This example shows how to search 11 films that contain tin for a band gap of 1.57 eV, to within 0.10 eV, by calculating the band gap of one candidate at a time with HSE06 in the unnamed code.

From earlier calculations we already know the mean nearest-neighbour distance of each candidate:

| candidate | crystal structure | film | mean nearest-neighbour distance (Å) |
|---|---|---|---|
| Zn2GeSnAs4(100) | I-4 | 8.6 Å | 2.449 |
| SnO2(110) | Pbcn | 3.7 Å | 1.956 |
| Sn2Te5(100) | C2/m | 5.8 Å | 2.820 |
| Ca2SnO4(100) | Pbam | 14.3 Å | 2.126 |
| Ag2SnSeS2(100) | Cmc2_1 | 6.1 Å | 2.410 |
| CdSnO3(11-20) | R3c | 5.5 Å | 2.044 |
| CaSnO3(10-11) | R-3 | 9.1 Å | 2.053 |
| GeSn4Te5(100) | I4 | 14.7 Å | 2.901 |
| Sr2SnO4(110) | Cmce | 10.4 Å | 2.129 |
| SnPb3O6(11-20) | R-3 | 11.9 Å | 2.093 |
| Ba2Sn3O8(110) | C2/m | 5.7 Å | 2.101 |

In earlier results for films that contain tin, the mean nearest-neighbour distance and the band gap mostly move in opposite directions, with a larger mean nearest-neighbour distance going with a smaller band gap. This tells us which candidate to pick.

We start with CaSnO3(10-11), whose band gap comes out as 3.80 eV.

Since the value is too high, we look for a larger mean nearest-neighbour distance. Sn2Te5(100) has 2.820 Å, and its result is 1.57 eV.

This lies within the tolerance, so we have found our crystal after two runs.